# Mean nearest-neighbour distance of Ni3Ag2PdSn2 (Pm) as a function of biaxial strain in the (010) plane

At which biaxial strain in the (010) plane does the mean nearest-neighbour distance of Ni3Ag2PdSn2 (Pm) come to 2.6861 Å, within 0.0020 Å? The question is addressed by calculations with revPBE, carried out in SIESTA 5.4.2. Calculations are available only at -0.75, 0, +0.75 and +1.5 %, so the question can be answered only for these settings.

The search begins at 0 %, where the result is 2.6975 Å. It is known that stretching a crystal usually moves its atoms apart. With the current value too high, the search therefore continues at -0.75 %, where the result is 2.6859 Å. The result is close enough to the target value of 2.6861 Å, so the search ends after two runs.